The aim is to find which of 12 films that contain phosphorus has an electron affinity of 4.122 eV, within 0.060 eV. The electron affinity is calculated for one candidate at a time with PBE+D3(BJ) in GPAW. The crystal structures were relaxed beforehand with PBEsol, a different method from the one used for these values.

Earlier calculations give the following values of band gap for the candidates.

```
candidate        crystal structure    film  band gap (eV)
In3As2P(11-20)                P3m1   4.2 Å           1.68
AlGaInP3(010)                 Imm2   5.9 Å           0.40
AlGaSbP(11-20)                P3m1   8.2 Å           1.23
GaP(110)               zinc blende  11.6 Å           1.18
AlGa2P2N(11-20)               P3m1   7.3 Å           1.42
NaPF6(001)                   Fm-3m  11.7 Å           7.12
GaInP2(11-20)                  R3m   6.0 Å           0.54
BiP(11-20)                     R3m   6.1 Å           0.38
AlInP2(11-20)                  R3m   8.0 Å           1.47
AlIn2P3(010)                  Imm2  18.2 Å           1.28
AlP(110)               zinc blende   5.8 Å           0.39
Ga3SbAsP(11-20)               P3m1   6.1 Å           0.24
```

In selecting candidates, use was made of the observation that films that contain phosphorus with a larger band gap mostly have a smaller electron affinity, according to earlier results.

The first candidate is AlInP2(11-20), with a calculated electron affinity of 3.981 eV. To raise the result, a candidate with a smaller band gap is selected: AlGaSbP(11-20) (1.23 eV), giving 3.818 eV. The calculation for AlGaSbP(11-20) moved the result away from the target, in contradiction to the rule of thumb. The band gap alone does not decide the outcome, and further candidates are calculated. Since the result is too low, GaInP2(11-20) is chosen next for its smaller band gap of 0.54 eV. Its calculated value is 4.708 eV. From the last two results, a linear estimate gives a band gap of roughly 0.99 eV. The nearest remaining candidate, GaP(110), has 1.18 eV and gives 4.101 eV. As the result lies within the tolerance, the search ended with this crystal.